Which share of Sn replaced by Ge brings the lattice parameter b of Sn2SeS3 (C2) to 5.89 Å, within 0.01 Å? r2SCAN calculations in the unnamed plane-wave code are made at several settings to find out. The available settings are limited to 0, 25, 50, 75 and 100 %.

The first run, at 100 %, gives 5.82 Å.

An end-of-range setting was used first. Its value was too low, and only one direction was left open. The next run, at 50 %, gave 5.94 Å.

A linear estimate from the last two results puts the target near 71 %. The closest setting is 75 %, which gives 5.90 Å.

This is within the tolerance. The search ends after three runs.